The task is to locate the strain along [0001] under uniaxial stress at which SnGeSiC (R3m) reaches a transverse strain of 0.34 %, with a tolerance of 0.03 %. Calculations were done with LDA in CP2K 2026.2. Runs are available only at -2, -1, +1 and +2 %.

The first run, at +2 %, gives −0.29 %. So far the value is too low, and a crystal that is stretched in one direction usually shrinks across it. On that basis −1 % is next. Outcome: 0.16 %. The next setting comes from a straight line through the last two runs, which hits the target at roughly −2.2 %. Nearest available is −2 %, with 0.32 %. The result meets the target (0.34 %) within tolerance. Search complete.